# Finding the biaxial strain in the (001) plane that gives Zn2GaPN4 (I-4) a chosen maximum zone-centre phonon frequency without LO shift

Using the unnamed code with PBEsol, we search for the biaxial strain in the (001) plane at which Zn2GaPN4 (I-4) reaches a maximum zone-centre phonon frequency without LO shift of 857.2 cm⁻¹, within 1.0 cm⁻¹. Calculations are available only at the following settings: 0, +1, +2 and +3 %.

Our starting point is 0 %, which gives 865.0 cm⁻¹. Since the first run already sat at one end of the range of settings and its value was too high, the remaining candidates all lie on one side of it. Of these, +2 % comes next, and it gives 851.0 cm⁻¹.

A straight line through the last two runs reaches the target at about +1.1 %. The nearest available setting is +1 %, which gives 857.9 cm⁻¹. At +1 % we obtain 857.9 cm⁻¹, which meets the target. In total the search needed three runs.